Search over the biaxial strain in the (001) plane for GeSnO4 (Pnc2), target strain normal to the plane -1.31 %, tolerance 0.30 %. Method r2SCAN, program VASP 6.6.1. Settings that can be run are limited to -3, -1.5, +1.5 and +3 %.

At -1.5 % the first run gives 1.53 %. So far the value is too high. The next run uses +1.5 %, chosen because a crystal that is stretched in a plane usually gets thinner across it. It gives -1.31 %. That meets the target -1.31 % within tolerance. Search stopped after two runs.